**Mg2Ge (antifluorite): the mean nearest-neighbour distance as a function of the thickness of a film with (111) faces**

This search looks for the thickness of a film with (111) faces at which the mean nearest-neighbour distance of Mg2Ge (antifluorite) equals 2.7307 Å, with a tolerance of 0.0007 Å. The calculations are done with MACE-MPA-0 in MACE. Calculations are available only at 3.7, 7.3, 11 and 14.7 Å.

A first calculation at 14.7 Å yields 2.7426 Å.

A value too high at the extreme setting leaves settings on one side only. Of these, 7.3 Å comes next. Its result is 2.7308 Å.

The target was 2.7307 Å. This result is within the tolerance, so no further run is needed.